**Matching the density of Cu6RhIr (P-6m2) to a target through the biaxial strain in the (0001) plane**

Using VASP and PBEsol, we sought the biaxial strain in the (0001) plane at which the density of Cu6RhIr (P-6m2) comes to 11.404 g/cm³, with a tolerance of 0.020 g/cm³. The calculations are limited to 0, +0.8, +1.6 and +2.4 %.

The first run, at +0.8 %, gives 11.511 g/cm³.

With the value too high and given that stretching a crystal usually lowers its density, the search continues at +2.4 %: 11.292 g/cm³.

A straight line through the last two runs reaches the target near +1.58 %. The nearest available setting, +1.6 %, gives 11.400 g/cm³.

That is within tolerance, so no further run is needed. The search took three runs.

The runs described above, in sequence:

```
strain (%)  density (g/cm³)
0.8                  11.511
2.4                  11.292
1.6                  11.400
```